Controlling the mean nearest-neighbour distance of SiGe3Sn2N8 (Cm) through the biaxial strain in the (001) plane

Calculations with PBEsol in the unnamed plane-wave code were used to establish the biaxial strain in the (001) plane at which SiGe3Sn2N8 (Cm) attained a mean nearest-neighbour distance of 1.9460 Å, with a tolerance of 0.0008 Å. The grid of settings comprised 0, +0.5, +1 and +1.5 % only.

The search began at +1.5 %, where the value was 1.9628 Å. The result was too high. It is known that stretching a crystal usually moves its atoms apart. The search therefore moved to +0.5 %, and this run gave 1.9522 Å. A straight line through the last two runs reached the target at about -0.08 %. The nearest available setting was 0 %, which gave 1.9464 Å. With this result inside the tolerance, the search ended.

The table below lists the complete set of runs, ordered as they were carried out.

| strain (%) | mean nearest-neighbour distance (Å) |
|---|---|
| 1.5 | 1.9628 |
| 0.5 | 1.9522 |
| 0 | 1.9464 |